The question for HfSeS (P-3m1) is at which pressure its maximum zone-centre phonon frequency without LO shift reaches 327.18 cm⁻¹, within 1.00 cm⁻¹. We answer it with rev-vdW-DF2 calculations in CP2K 2026.2. The calculations can only be run at the following settings: 0, 2, 4 and 8 GPa.

The search begins at 4 GPa, where the value is 330.03 cm⁻¹.

We are above the target, and with only one run the way forward is not clear. At 2 GPa the value is 323.20 cm⁻¹.

Since 2 GPa and 4 GPa are adjacent settings and the target of 327.18 cm⁻¹ lies between their results, the search cannot be refined any further. Neither result is within the tolerance. We report 4 GPa as the closer one, with 330.03 cm⁻¹. Drawing a straight line between the two results, the target would be reached at about 3.2 GPa.